Here we search 15 crystals that contain scandium for a formation energy of -3.433 eV/atom. The tolerance is 0.100 eV/atom. We calculate one candidate after the other with PW91 in SIESTA 5.4.2.

Here is the mean nearest-neighbour distance of each candidate, as found in earlier calculations.

```
candidate    structure  mean nearest-neighbour distance (Å)
ScAlO3             R32                               1.9753
ScAl2      cubic Laves                               2.8409
ScGaN2            R-3m                               2.1944
Sc2InN3         I4/mmm                               2.2331
KScSn2O6          Pmm2                               2.1085
NaScNb2O6       P4/mmm                               2.1444
ScAg         CsCl type                               2.9686
ScAgPt3O8          R3m                               2.0703
LiScHf2O6         Pmm2                               2.0159
YSc2N3          I4/mmm                               2.2314
ScS          rock salt                               2.6073
Sc3In2N5        I4/mmm                               2.2515
Sc2Si2O7          C2/m                               1.7268
Y2Sc3N5         I4/mmm                               2.2566
Sc2PCl3         P4/mmm                               2.5409
```

We can lean on earlier results for crystals that contain scandium. In those, crystals with a larger mean nearest-neighbour distance mostly had a higher formation energy. The choice follows this trend. First up is Sc2InN3, with a formation energy of -1.429 eV/atom. Too high. The next candidate should have a smaller mean nearest-neighbour distance. We choose ScAlO3, whose mean nearest-neighbour distance is 1.9753 Å, and get -3.398 eV/atom. This is the crystal we were looking for.